For Al2CuAg (R3m), the aim was to find the biaxial strain in the (11-20) plane at which the strain normal to the plane came to −0.778 %, to within 0.200 %. This was done by calculations with PBE, using VASP. No settings other than -2, -1, +1 and +2 % could be used for the runs.

The search began at −2 %, where the value came out at 2.488 %. So far the result had been too high. It is known that a crystal that is stretched in a plane usually gets thinner across it. The search therefore moved to −1 %, and this gave 0.965 %. By a linear estimate through the last two points, the target lay at about +0.1 %. At +1 %, the nearest setting that could be used, the result was −0.854 %. This lay within the tolerance of the target, and the search ended there after three runs.

The runs described above are listed in the table below in the order in which they were carried out.

| strain (%) | normal strain (%) |
|---|---|
| −2 | 2.488 |
| −1 | 0.965 |
| 1 | −0.854 |